# Tuning the lattice parameter c of ZrTiO4 (R-3m) through the pressure

Using UPET with PET-OMat-S, we search for the pressure at which the lattice parameter c of ZrTiO4 (R-3m) comes to 33.59 Å within 0.04 Å. Runs are only possible at the following settings: 0, 5, 10 and 20 GPa.

A first calculation at 0 GPa yields 33.82 Å. So far the value is too high. Since pressure usually shortens the lattice parameters, the next run moves to the side that this points to, with 10 GPa, and gives 33.35 Å. A linear estimate from the last two results puts the target near 4.9 GPa. We therefore run at 5 GPa, the closest available setting, and obtain 33.58 Å. This is close enough to the target of 33.59 Å, within the tolerance, and the search ends after three runs.